Here the aim is to find, among 13 crystals that contain cobalt, one with a formation energy of -1.55 eV/atom, within 0.09 eV/atom. The calculations use PBE+U in VASP and cover one candidate at a time. The candidates and their known values of mean atomic mass are shown below.

\begin{tabular}{lr}
\hline
candidate & mean atomic mass (u) \\
\hline
KEuCo4P4 (Cmmm) & 55.1 \\
Ca3Co3B4O12 (R3) & 24.2 \\
Mg6MnCoO8 (P4/mmm) & 24.2 \\
BaCo2Ge2O8 (P1) & 40.6 \\
InTlCo6O8 (I4/m) & 50.0 \\
La3TiCoO8 (Cmcm) & 50.1 \\
Rb2CoC2O6 (Fdd2) & 31.8 \\
PrFe4Co3O12 (Im-3) & 36.7 \\
Na2CaCoF7 (Ima2) & 25.3 \\
Co2Ag14O9 (P-3) & 70.9 \\
Sr2Co2SnO7 (P-42\_1m) & 43.7 \\
CaTi4Co3O12 (Im-3) & 30.0 \\
Mn8CoNiO10 (P1) & 35.9 \\
\hline
\end{tabular}

Among crystals that contain cobalt, the mean atomic mass and the formation energy mostly rise together. So a higher mean atomic mass points to a higher formation energy. This guides the next choice. The first candidate is Mg6MnCoO8. Its formation energy comes out as -2.70 eV/atom. Since this is too low, Sr2Co2SnO7 is chosen next. Its mean atomic mass, 43.7 u, is higher. It gives -2.16 eV/atom. A straight line through the last two results puts the target at a mean atomic mass of about 65.7 u. Of the candidates left, Co2Ag14O9 comes nearest, at 70.9 u. It gives -0.34 eV/atom. By a linear estimate, the target needs a mean atomic mass of about 52.8 u. Among the remaining crystals, KEuCo4P4 is closest (55.1 u). It gives -0.72 eV/atom. The result is too high. The next candidate is InTlCo6O8, with a lower mean atomic mass of 50.0 u. It gives -1.16 eV/atom. The wanted mean atomic mass lies between 43.7 u and 50.0 u, judging by the results and the rule that guided the search. No untried candidate falls in this range. The search therefore ends here, after five runs. The closest value was -1.16 eV/atom, for InTlCo6O8.